Finding the thickness of a film with (001) faces that gives PbF2 (Pnma) the wanted ionisation energy

At what thickness of a film with (001) faces does the ionisation energy of PbF2 (Pnma) come to 6.32 eV, within 0.01 eV? This is settled by calculations with GPAW using RPBE. Before these calculations, all structures were relaxed using PBE. Only the settings 3.9, 7.8, 11.7 and 15.7 Å are accessible to the calculations, which restricts the comparison to these points.

A calculation at 7.8 Å provides the starting value of 6.46 eV.

Being too high, the value calls for a second run to find the direction, and at 11.7 Å this yields 6.37 eV.

The last step did not go far enough, so the search advances to 15.7 Å, obtaining 6.32 eV.

Since this meets the target of 6.32 eV within the tolerance, the search ended here, having required three runs in all.